We want to find the strain along [111] under uniaxial stress that brings the uniaxial stress of ZnS (zinc blende) to 0.66 GPa, within 0.10 GPa. The uniaxial stress is calculated with PBEsol, using VASP 6.6.1. Calculations can be run only at the following settings: -1, -0.5, +0.5 and +1 %.

A first run at +1 % gives 1.21 GPa. So far the result is too high. It is known that more stretching needs more tensile stress, and this points to -0.5 % as the next setting. That run gives -0.61 GPa. A linear estimate from the last two runs puts the target at about +0.55 %. We run the nearest available setting, +0.5 %, and get 0.60 GPa. This is within the tolerance, so the search ends here after three runs.